Screening of crystals that contain silicon by band gap

The aim was to find which of 9 crystals that contain silicon had a band gap of 2.44 eV, within 0.20 eV. The band gap was calculated with LDA in ABINIT for one candidate at a time. Structural relaxation had been carried out separately, with r2SCAN, prior to these calculations. Values of the mean atomic mass, already known for every candidate, are given in the table below.

| candidate | structure | mean atomic mass (u) |
|---|---|---|
| SiO2 | rutile | 20.03 |
| Ta2MoSi6 | I4/mmm | 69.60 |
| SiO2 | Cc | 20.03 |
| TaSiC2 | P-4m2 | 58.26 |
| Si3Ge | P-4m2 | 39.22 |
| TiSiN2O | Cc | 23.99 |
| Mg4TiSiO8 | F-43m | 21.51 |
| SiSn | P3m1 | 73.40 |
| Co3IrSi4 | R3 | 60.17 |

For crystals that contain silicon, previous results indicated that the mean atomic mass and the band gap mostly moved in opposite directions, those with a higher mean atomic mass having a smaller band gap. This informed the selection.

1. The first candidate was Co3IrSi4, whose band gap came out as 0.00 eV.
2. As the value fell short of the target, the next candidate was TiSiN2O, whose mean atomic mass was lower at 23.99 u. The result was 2.44 eV.

The crystal was therefore the one sought, and the search concluded.